Crystals that contain nitrogen screened by minimum direct gap

One candidate at a time, G0W0@PBEsol calculations in VASP give the minimum direct gap of 16 crystals that contain nitrogen until one reaches 1.912 eV, within 0.200 eV. The crystal structures were relaxed beforehand with PBEsol.

Each candidate comes with a known mean atomic mass, as follows:

| candidate | mean atomic mass (u) |
|---|---|
| YScIn2N4 (P3m1) | 52.44 |
| ZnSiN2 (R3m) | 30.37 |
| ScAl2GaN4 (P3m1) | 28.08 |
| AlIn3N4 (P-43m) | 53.43 |
| Al2BN3 (P3m1) | 17.80 |
| BN (wurtzite) | 12.41 |
| Al2GaN3 (P3m1) | 27.62 |
| InBN2 (R3m) | 38.41 |
| ScAlGaN3 (P3m1) | 30.61 |
| GaAlN2 (P4/mmm) | 31.18 |
| GaAlN2 (R3m) | 31.18 |
| ZnSiN2 (R-3m) | 30.37 |
| GaBPN (P3m1) | 31.38 |
| Li9P2N (R-3m) | 11.53 |
| Al3BN4 (P-43m) | 18.47 |
| ScAl2N3 (P3m1) | 23.49 |

Among crystals that contain nitrogen, those with a higher mean atomic mass mostly have a smaller minimum direct gap, according to earlier results. The choice follows that.

Starting with Al2BN3 gives 5.588 eV. To bring the value down, the next candidate has a higher mean atomic mass: GaBPN (31.38 u). It returns 1.507 eV. To bring the value up, the next candidate has a lower mean atomic mass: ZnSiN2 (R3m) (30.37 u). It returns 2.014 eV. That matches 1.912 eV within the tolerance, so this is the crystal.